The question addressed by these PET-MAD-S 1.6 calculations in UPET is at which pressure the mean nearest-neighbour distance of MgZn2O3 (P3m1) equals 1.9192 Å, within a tolerance of 0.0030 Å. Only the settings 0, 4, 8, 12 and 16 GPa were available for the runs.

At 0 GPa, the first calculation gives a value of 1.9681 Å. At this point the result is too high. It is known that pressure usually brings the atoms closer together. This points the search toward 4 GPa, where the value is 1.9502 Å. According to a straight line through the previous two runs, the target lies at about 10.9 GPa. At 12 GPa, the setting closest to this, the calculation gives 1.9197 Å. This is within the tolerance of the target, so the search ends here.